For FeNi (P4/mmm), which biaxial strain in the (001) plane brings the Fermi velocity to 5.74 ×10⁵ m/s? We accept a result within 0.04 ×10⁵ m/s. Calculations are done with r2SCAN, using VASP. Before these calculations, the structures had been relaxed with PBEsol. Runs are possible only at -2, -1, 0, +1 and +2 %.

First run: +2 %. Result: 4.89 ×10⁵ m/s. As the first run was made at an end of the range and fell short, there is just one direction left to explore. Trying 0 % gives 5.37 ×10⁵ m/s.

The last two runs define a straight line. It meets the target at roughly −1.5 %. At −2 %, the nearest setting, we get 5.72 ×10⁵ m/s. This meets the target of 5.74 ×10⁵ m/s. The search took three runs.